At which strain along [1-100] under uniaxial stress does ZnCdTeSe (P3m1) have a minimum direct gap of 0.60 eV, within 0.01 eV? To find out, we run PBE calculations in FLEUR at several settings. Here the available settings are -4.5, -3, -1.5 and 0 %, and results exist for no others.

We begin at 0 % and obtain 0.65 eV.

We started at one end of the available settings, and the value there is too high. Only the settings on the opposite side can help, so the next run uses -1.5 % and yields 0.60 eV. This is within the tolerance, so the search ends here after two runs.